Search over the biaxial strain in the (10-10) plane for a target strain normal to the plane of Si3Ge7 (R3m)

The aim was to find the biaxial strain in the (10-10) plane at which the strain normal to the plane of Si3Ge7 (R3m) reached 0.748 % within 0.070 %. This was determined from PET-OMat-S calculations in UPET. The grid of settings comprised -1.6, -0.8, +0.8 and +1.6 % only.

A first calculation was made at +0.8 % and gave -0.360 %. The run so far had given a value that was too low. The next setting, -0.8 %, was taken on the side indicated because a crystal that is stretched in a plane usually gets thinner across it. It yielded 0.361 %.

A linear estimate from the last two runs placed the target near -1.66 %, so the next run was made at -1.6 %, the closest available setting. It gave 0.764 %. The result met the target of 0.748 % within the tolerance, so no further runs were made.